At which biaxial strain in the (0001) plane does the mean nearest-neighbour distance of LaAlO3 (R-3c) reach 2.052 Å within 0.001 Å? Determined by calculations with optB88-vdW in SIESTA. Runs are possible only at -0.8, 0, +0.8 and +1.6 %.

First run at 0 % gives 2.043 Å. As stretching a crystal usually moves its atoms apart, a value that is too low points to +1.6 %. That run gives 2.060 Å.

A straight line through the last two runs reaches the target at about +0.85 %. The nearest available setting, +0.8 %, gives 2.052 Å. That matches 2.052 Å within tolerance, and the search stops here, after three runs.